This section describes a search among 11 crystals that contain aluminium for a minimum direct gap of 1.877 eV, within a tolerance of 0.200 eV. Each candidate was calculated in turn with mBJ as implemented in VASP. The geometries entering these calculations come from a prior relaxation with LDA. The mean atomic mass of every candidate is known in advance and is listed below.

```
candidate   structure  mean atomic mass (u)
Zn2Al3GaO8         Cm                  29.2
Al5GaN6          P31m                  24.1
Al2InSb3         P3m1                  89.0
AlP          wurtzite                  29.0
Al2Te3             Cc                  87.4
AlAgO2           R-3m                  41.7
Al2InAs3         P3m1                  65.6
TaAlPb2O6      P4/mmm                  71.8
AlIn3N4            Cm                  53.4
Al2O3            C2/m                  20.4
Al2O3             R3m                  20.4
```

Earlier results for crystals that contain aluminium show that those with a higher mean atomic mass mostly have a smaller minimum direct gap. We use this to guide the choice of candidates.

Starting with TaAlPb2O6, we obtain a minimum direct gap of 2.237 eV.

This is too high, so the next candidate should have a higher mean atomic mass. We chose Al2Te3, with a mean atomic mass of 87.4 u, which gives 1.831 eV.

That matches the target of 1.877 eV, so this is the crystal sought, found after two runs.